I have 11 crystals that contain niobium to choose from, and I want one with a formation energy of -0.1330 eV/atom within 0.0300 eV/atom. I compute the formation energy for one candidate at a time, with PET-OMat-S in UPET 0.3.1.

Earlier calculations already provide the mean nearest-neighbour distance of each candidate. I list these values here.

| candidate | mean nearest-neighbour distance (Å) |
|---|---|
| Ta5NbN6 (Cm) | 2.090 |
| Nb4WCN4 (R3m) | 2.190 |
| Nb2VRe (P2/m) | 2.725 |
| Nb2Cr3WN6 (Cmmm) | 2.101 |
| NbCr2Al2MoC2 (P3m1) | 2.201 |
| NbMnAs2 (P-3m1) | 2.533 |
| Sc2TiNbAg4 (Pmm2) | 2.894 |
| NbNi3 (I4/mmm) | 2.574 |
| Nb3Ga2 (P4/mbm) | 2.594 |
| Ta3Nb3C2N4 (C2) | 2.106 |
| TaNb5P6 (R3) | 2.429 |

To choose the next candidate, I relied on earlier results for crystals that contain niobium: in these, a larger mean nearest-neighbour distance mostly comes with a higher formation energy.

The first candidate is Sc2TiNbAg4, with a formation energy of 0.0210 eV/atom.

Since the result is too high, I moved to Nb2VRe, whose mean nearest-neighbour distance is smaller at 2.725 Å. The result is -0.1214 eV/atom.

With this result, I have found the crystal I was looking for, after two runs.